Here's the question. At what biaxial strain in the (001) plane does the mean nearest-neighbour distance of SiGe7 (Pmm2) reach 2.4287 Å, within 0.0007 Å? We answer it with Tersoff calculations in LAMMPS 22 Jul 2025. We can't pick any setting we like. We can run at -0.5, 0, +0.5 and +1 %, and only there.

Let's begin at 0 %. We get 2.4238 Å. So far the value is too low. We know that stretching a crystal usually moves its atoms apart. So the next setting is +1 %. It gives 2.4330 Å.

The straight line through the last two results reaches the target near +0.53 %. So next is +0.5 %, the closest we have. That gives 2.4289 Å. That is inside the tolerance. We end the search after three runs.